The task is to find the biaxial strain in the (110) plane at which the maximum atomic spin moment of MnNi (CsCl type) reaches 3.39 μB, within 0.01 μB. Calculations with PBE in FLEUR MaX-R8.1 answer it. Only -1.2, 0, +1.2 and +2.4 % can be used. Other settings are not available for runs.

At 0 %, the first calculation gives 3.35 μB. The value is below the target. One run does not show which way to go. So a second run is made at +1.2 %, giving 3.39 μB. This lies within the tolerance. The search took two runs.